The question is which of 13 films with (100) faces that contain iridium has a surface energy of 1.368 J/m², within 0.060 J/m². The surface energy is calculated for one candidate at a time with PET-MAD-S 1.6 in UPET. The table below lists the mean nearest-neighbour distance of each candidate, as known from earlier calculations.

\begin{tabular}{lrrr}
\hline
candidate & crystal structure & film & mean nearest-neighbour distance (Å) \\
\hline
TiIrSi2(100) & Pmn2\_1 & 7.8 Å & 2.44 \\
IrMo(100) & Pmma & 13.4 Å & 2.64 \\
Ir5Ru(100) & C2/m & 4.4 Å & 2.58 \\
VIr3(100) & I4/mmm & 9.5 Å & 2.61 \\
RhIr3(100) & I4/mmm & 7.6 Å & 2.64 \\
IrSbS(100) & Pmn2\_1 & 5.8 Å & 2.37 \\
PtIrSi2(100) & Pmn2\_1 & 3.5 Å & 2.36 \\
Al3Cu2Ir(100) & Cmmm & 6.3 Å & 2.53 \\
Ir2B3(100) & C2/m & 20.9 Å & 1.99 \\
Al4CuIr(100) & I422 & 9.0 Å & 2.47 \\
PdIrGe(100) & P4/nmm & 5.8 Å & 2.42 \\
PtIrSiGe(100) & Pmn2\_1 & 5.4 Å & 2.39 \\
Rh2IrSn(100) & I4/mmm & 4.0 Å & 2.63 \\
\hline
\end{tabular}

For films with (100) faces that contain iridium, earlier results show that those with a larger mean nearest-neighbour distance mostly have a higher surface energy. That helps decide which candidate to try next.

1. The first candidate, Ir5Ru(100), gives 2.497 J/m².
2. That is too high, so the next candidate should have a smaller mean nearest-neighbour distance: PtIrSi2(100), with 2.36 Å. It gives 1.482 J/m².
3. Too high, so the next choice is Ir2B3(100), whose mean nearest-neighbour distance is smaller at 1.99 Å. The result is 1.354 J/m².

This crystal matches the target within tolerance, which ends the search.